Which of 10 crystals of space group P31m has an electronic permittivity of 8.6, within 0.2? The electronic permittivity is calculated with PBEsol in VASP, one candidate at a time. In the following table, the minimum direct gap known from earlier calculations is shown for each candidate.

```
candidate   minimum direct gap (eV)
Si5GeC6                         2.2
Sc2Al3InN6                      2.9
Al5GaN6                         3.7
Al6PN5                          3.1
Si5PbC6                         2.5
K3As5O9                         3.0
Al5GaP6                         2.1
Rb3As5O9                        3.0
AlIn2B3N6                       2.0
Cs3As5O9                        3.1
```

Among crystals of space group P31m, those with a larger minimum direct gap have mostly been found to have a lower electronic permittivity. The choice is guided accordingly.

The first crystal calculated is Al5GaN6, with an electronic permittivity of 4.7. Since the result is too low, a smaller minimum direct gap is required. The candidate Sc2Al3InN6 (2.9 eV) gives 5.8. As the value lies below the target, Al5GaP6 is selected, having a smaller minimum direct gap of 2.1 eV. It gives 8.7. The target is reached with Al5GaP6, for which 8.7 is obtained, after three runs in total.